Selection of a crystal with a given band gap from crystals of space group P6_3/mmc

Using CP2K and PBE+D3, the band gap is calculated for candidates from a set of 11 crystals of space group P6_3/mmc, one at a time, until a value within 0.060 eV of 1.172 eV is found. Table: volume per atom of each candidate, taken from earlier calculations.

```
candidate	volume per atom (Å³)
GaInO3	12.0
LaAgO2	19.7
GaInSe3	25.4
NaS	22.0
GaInTe3	32.6
SrIn3	28.7
GaAgO2	12.4
Au2Bi	21.9
LaAs	35.6
GaTe	31.2
AlAgO2	11.1
```

In earlier results for crystals of space group P6_3/mmc, crystals with a larger volume per atom mostly had a smaller band gap, and this is used to direct the search.

Run 1, SrIn3: 0.000 eV. To raise the result, LaAgO2 is chosen, whose volume per atom is smaller (19.7 Å³). Its value is 2.750 eV. The two most recent results, on a straight line, reach the target at a volume per atom of approximately 24.9 Å³. Calculated next: GaInSe3 (25.4 Å³), with 0.000 eV. Linear estimate: target at volume per atom ≈ 23.0 Å³. Nearest remaining candidate: NaS, volume per atom 22.0 Å³. Result: 1.207 eV. The search is complete: the crystal sought has been identified after four runs.